For ZrAl3 (I4/mmm), the lattice parameter c depends on the pressure. Runs with r2SCAN in GPAW 26.7.0 are used to find where it equals 17.10 Å, within 0.02 Å. Only the settings 0, 2.5, 5 and 7.5 GPa can be computed.

The search starts at 0 GPa, where the value is 17.22 Å. The current value is too high. Since pressure usually shortens the lattice parameters, the setting should move accordingly. The next run uses 5 GPa. Its value is 16.97 Å.

By a linear estimate, the target lies at about 2.4 GPa. The closest setting we can use is 2.5 GPa, which gives 17.09 Å. The result falls within the tolerance around the target. The search is complete after three runs.

For reference, the next table records every run in this section. The rows follow the order in which the runs were made.

```
pressure (GPa)  c (Å)
0               17.22
5               16.97
2.5             17.09
```